Screening of crystals that contain manganese for a set density

PBE calculations in VASP are run one candidate at a time to find which of 12 crystals that contain manganese has a density of 6.225 g/cm³, within 0.400 g/cm³.

The table lists the mean atomic mass of each candidate, which is already known.

| candidate | mean atomic mass (u) |
|---|---|
| Na2Mn2SbAs (P4mm) | 59 |
| MnFe3Pt4 (I4/mmm) | 125 |
| MnFe5O8 (F-43m) | 33 |
| Mn4Fe3Co4Ni4Cu (I4mm) | 58 |
| Mn2ZnCdO4 (P4/mmm) | 44 |
| La2VMnO6 (R-3) | 48 |
| MnO2 (P4_2/mnm) | 29 |
| MnNiPdPt (Pmmm) | 104 |
| MnNi5Pt6 (P4/mmm) | 127 |
| Li2Mn3SbO8 (C2/m) | 31 |
| Mn2As (P4/nmm) | 62 |
| VMnB4 (Pmmm) | 25 |

For crystals that contain manganese, earlier results indicate that the density is mostly higher where the mean atomic mass is higher, which informs the choice of candidate.

The search begins with VMnB4, which gives 5.353 g/cm³.

Too low. Next comes MnFe5O8, whose mean atomic mass is higher at 33 u, and it gives 5.138 g/cm³.

Contrary to the rule of thumb, the value for MnFe5O8 is further from the target, so more than mean atomic mass matters. The search proceeds. Since the result is too low, Mn2ZnCdO4 is chosen for its higher mean atomic mass (44 u). It gives 6.225 g/cm³.

Here the result falls within the tolerance, identifying this crystal as the one looked for.